## The biaxial strain in the (010) plane at which W2MoN3 (Amm2) reaches the wanted strain normal to the plane

We looked for the biaxial strain in the (010) plane that brings the strain normal to the plane of W2MoN3 (Amm2) to −2.0 %, with a tolerance of 0.3 %, using MACE-MPA-0 in MACE. The runs were limited to -3, -1.5, +1.5 and +3 %, so no other settings were available to us.

We started at −1.5 % and got 1.3 %. Our current value is too high. From physics we expect that a crystal that is stretched in a plane usually gets thinner across it. Following that, we chose +1.5 %, and it gave −1.1 %. A linear estimate based on the last two runs gives about +2.6 %. We ran +3 %, as close to that as possible, and obtained −2.1 %. That lies within the tolerance of the target, so no more runs are needed.

The table that follows gives each of these runs in the order they were performed.

```
strain (%)  normal strain (%)
−1.5                      1.3
1.5                      −1.1
3                        −2.1
```